## Finding the pressure at which NbWMoSi6 (Imm2) reaches a given mean nearest-neighbour distance

Calculations with MACE-MPA-0 in MACE 0.3.16 are used to find the pressure that brings the mean nearest-neighbour distance of NbWMoSi6 (Imm2) to 2.5953 Å, within 0.0010 Å. Calculations are available only at the following settings: 0, 2, 4 and 8 GPa.

The first run, at 0 GPa, gives 2.6221 Å. The value so far is too high. Since pressure usually brings the atoms closer together, the next run uses 4 GPa, which gives 2.6080 Å.

Drawing a straight line through the last two results puts the target near 7.6 GPa. At 8 GPa, the nearest setting, the value is 2.5952 Å. The result meets the target of 2.5953 Å within the tolerance, so no further run is needed. The search took three runs.